A target surface energy among films with (11-20) faces

Among 13 films with (11-20) faces, a crystal with a surface energy of 1.26 J/m² within 0.04 J/m² is sought. The surface energy is calculated for one candidate at a time, with MACE-MPA-0+D3(BJ) in MACE. Values of mean nearest-neighbour distance from earlier calculations are available for all candidates. They are given below.

| candidate | crystal structure | film | mean nearest-neighbour distance (Å) |
|---|---|---|---|
| La2LuYO6(11-20) | P3m1 | 3.8 Å | 2.17 |
| MgZn3O4(11-20) | P3m1 | 6.5 Å | 1.93 |
| YScAlN3(11-20) | P3m1 | 7.9 Å | 2.07 |
| MgSnO3(11-20) | R-3 | 5.2 Å | 2.02 |
| InN(11-20) | wurtzite | 7.2 Å | 2.13 |
| CdHgTeSe(11-20) | R3m | 9.1 Å | 2.69 |
| AlP(11-20) | wurtzite | 9.6 Å | 2.32 |
| TiO2(11-20) | P6_222 | 9.5 Å | 1.84 |
| ZnSe(11-20) | R3m | 6.0 Å | 2.41 |
| Ga4InAs2P3(11-20) | R3m | 4.0 Å | 2.37 |
| Al3Sb2As(11-20) | P3m1 | 6.4 Å | 2.53 |
| Al2CS(11-20) | P3m1 | 6.9 Å | 2.00 |
| MgBeO2(11-20) | P3m1 | 7.6 Å | 1.68 |

Among films with (11-20) faces, a larger mean nearest-neighbour distance has mostly gone with a lower surface energy in earlier results. The choice of candidate is guided by this.

For MgSnO3(11-20), the first candidate, a surface energy of 1.61 J/m² is obtained. As the last value lies above the target, La2LuYO6(11-20), with a larger mean nearest-neighbour distance of 2.17 Å, follows. It yields 1.26 J/m². The target is met by La2LuYO6(11-20), at 1.26 J/m², after two runs.